## Finding the pressure that gives AgW (CsCl type) a chosen volume per atom

Task: find the pressure that brings the volume per atom of AgW (CsCl type) to 16.044 Å³. The result may deviate by 0.030 Å³. We compute with PBE in VASP. We can run the calculation at 0, 2, 4 and 8 GPa, and at no other setting.

We start at 0 GPa. The result is 16.643 Å³. The value so far is too high. We know that pressure lowers the volume per atom. The next setting is therefore 2 GPa. It gives 16.481 Å³.

From the last two runs, a straight line gives about 7.4 GPa. We take 8 GPa, the nearest setting. It returns 16.046 Å³. The result is close enough to 16.044 Å³. No further run is needed.

The table lists every run described above, in the order in which it was made.

```
pressure (GPa)  volume per atom (Å³)
0                             16.643
2                             16.481
8                             16.046
```